**Finding the share of Li replaced by Au that gives CsLi3S2 (P-3m1) the wanted mean nearest-neighbour distance**

This search looks for the share of Li replaced by Au that gives CsLi3S2 (P-3m1) a mean nearest-neighbour distance of 2.5894 Å, within 0.0100 Å. All runs use PBE in GPAW. Runs can only be done at the following settings: 0, 33.3, 66.7 and 100 %.

The first run, at 100 %, gives 2.6199 Å. With the first run at one end of the range and its value too high, the remaining choices all lie on one side. Running 66.7 % gives 2.5664 Å. The search ends without a match. The target of 2.5894 Å lies between the results for 66.7 % and 100 %, which are neighbouring settings, but neither result is within the tolerance. The closest is 66.7 % with 2.5664 Å. A straight line between the two results would reach the target at about 81 %.